The task is to find the biaxial strain in the (0001) plane at which TaSe2 (CdI2 type) has a volume per atom of 21.48 Å³, within 0.06 Å³. I use r2SCAN+rVV10 calculations in VASP for it. Keep in mind that the setup allows -3, -2, -1 and 0 % and nothing else.

I start at 0 % and get 22.26 Å³. The value so far is too high. Since stretching a crystal usually gives it more volume, I move to -1 %, which gives 21.94 Å³. Going by a straight line through the last two points, the target lies at about -2.4 %. So I take -2 %, the nearest setting, which gives 21.61 Å³. Since the last step goes the right way without getting there, I try -3 %, further on, and get 21.31 Å³. Although 21.48 Å³ falls between the results for the neighbouring settings -3 % and -2 %, neither of them comes within the tolerance, so the search ends without a match. Of the two, -2 % comes closest with 21.61 Å³, and interpolating linearly between them puts the target near -2.4 %.